**Search for the strain along [11-20] under uniaxial stress at which MoSeS (P-6m2) reaches a target band gap**

The band gap of MoSeS (P-6m2) is to reach 0.756 eV, within 0.005 eV, by choice of the strain along [11-20] under uniaxial stress. Runs use optB88-vdW in SIESTA 5.4.2. The structures used here were relaxed with PBE+D3(BJ) in advance. The available settings are limited to -1.5, -1, -0.5 and 0 %.

The first run, at 0 %, gives 0.677 eV.

Because the first run, at the end of the range, already came out too low, the search moves to the remaining side and continues with -0.5 %: 0.717 eV.

Taking the last two runs as a straight line, the target falls at about -0.99 %. The closest setting available, -1 %, yields 0.759 eV.

This meets the target within the tolerance. The search ends after three runs.